Here we search among crystals. There are 9 crystals of four elements to choose from. We want a minimum direct gap of 2.7 eV (within 0.1 eV). Each calculation uses the unnamed code with PBEsol and covers one candidate.

The table below lists the volume per atom for each candidate. These values come from earlier calculations.

```
candidate    structure  volume per atom (Å³)
ZnAlCuSe3           Cm                21.671
CdCu2SiS4       Pmn2_1                18.654
AlGa3In2As6         Cm                24.442
BaSrZr2O6         Cmmm                14.215
BaTi2PbO6       P4/mmm                12.277
LaLuSc2O6        I-42m                12.396
Sc2GeTe2Se2       Imm2                25.346
Al4CN2O          I-42m                10.850
ZnCu2SiSe4         I-4                20.729
```

Here a rule from crystals of four elements helps. As the volume per atom goes up, the minimum direct gap mostly goes down in these crystals. We choose accordingly. Our first calculation is for AlGa3In2As6. It gives 0.2 eV. To bring the value up, the next candidate has a smaller volume per atom: BaSrZr2O6 (14.215 Å³). The result is 3.3 eV. Above the target, so the next candidate should have a larger volume per atom. CdCu2SiS4, at 18.654 Å³, gives 1.1 eV. The search is over, and it found no match. Keep in mind what the rule told us. The wanted volume per atom lies between 14.215 Å³ and 18.654 Å³. Every untried candidate falls outside this range. For reference, BaSrZr2O6 gave the closest result, 3.3 eV.